I ask at which thickness of a film with (11-20) faces the ionisation energy of AlBPN (P3m1) reaches 5.429 eV, within 0.020 eV, and answer this with r2SCAN calculations in the unnamed plane-wave code. I could only run calculations at 6.3, 7.9, 9.5 and 11.1 Å, so the answer is restricted to these settings.

At 9.5 Å, the first calculation yields 5.160 eV. This is too low, and a single run does not show which direction to take, so I run a second calculation at 11.1 Å. It gives 5.090 eV. As the last step moved away from the target, the next run is at 7.9 Å, on the other side. The result is 5.324 eV. The last step helped but did not go far enough. A run further on, at 6.3 Å, yields 5.432 eV. This is close enough to 5.429 eV to meet the tolerance, and I stopped there.

All calculations described above appear in the following table, in the order they were made.

| thickness (Å) | ionisation energy (eV) |
|---|---|
| 9.5 | 5.160 |
| 11.1 | 5.090 |
| 7.9 | 5.324 |
| 6.3 | 5.432 |